At which biaxial strain in the (010) plane does the density of NiGe (Pnma) reach 8.357 g/cm³, within 0.005 g/cm³? I answer this with PET-OMAD-S calculations in UPET. Runs are available at -0.8, 0, +0.8 and +1.6 % and at no other setting.

I start at 0 % and get 8.321 g/cm³.

With the value too low, I look at what we know: stretching a crystal usually lowers its density. This points me to -0.8 %, and that run gives 8.360 g/cm³.

That is close enough to 8.357 g/cm³, and the search ends.